# Finding the biaxial strain in the (0001) plane that gives CdPbI4 (P3m1) a chosen volume per atom

We want to know at which biaxial strain in the (0001) plane the volume per atom of CdPbI4 (P3m1) reaches 39.24 Å³, within 0.08 Å³. We answer this with revPBE+D3(BJ) calculations in Quantum ESPRESSO. Runs are available at 0, +1.2, +2.4 and +3.6 % and at no other settings.

A first calculation at +1.2 % returns 38.20 Å³. The value obtained so far is too low. Since stretching a crystal usually gives it more volume, the next run uses +3.6 %, which gives 39.21 Å³. That is within the tolerance, and the search stops here, after two runs in total.